The task is to find, among 12 crystals that contain copper, one whose density equals 2.922 g/cm³ within 0.060 g/cm³. Calculations with PET-MAD-S 1.6+D3(BJ) in UPET are done one candidate at a time. The mean atomic mass requires no new calculation. The table shows it for every candidate.

| candidate | structure | mean atomic mass (u) |
|---|---|---|
| CdCu2SnSe4 | I-42m | 84 |
| InCuBr4 | C2/m | 83 |
| CuSbBr2F2 | Pmn2_1 | 64 |
| CuBr | wurtzite | 72 |
| CuHClF | R3m | 30 |
| CuBiPCl | P3m1 | 85 |
| CuBiAsCl | P3m1 | 96 |
| Cu2WSe2S2 | Fmm2 | 76 |
| Al4Cu4Te3SeS4 | P1 | 60 |
| CuBiSeCl2 | Cmcm | 84 |
| CuAgBr2 | P-4m2 | 83 |
| CuI | P4/nmm | 95 |

Among crystals that contain copper, a higher mean atomic mass mostly goes with a higher density. We use this to guide the search.

The starting candidate is CuAgBr2. The value obtained is 5.679 g/cm³.

The value is too high. A lower mean atomic mass is called for, so CuHClF comes next (30 u). The result is 2.911 g/cm³.

The result matches the target of 2.922 g/cm³. This crystal is the one sought.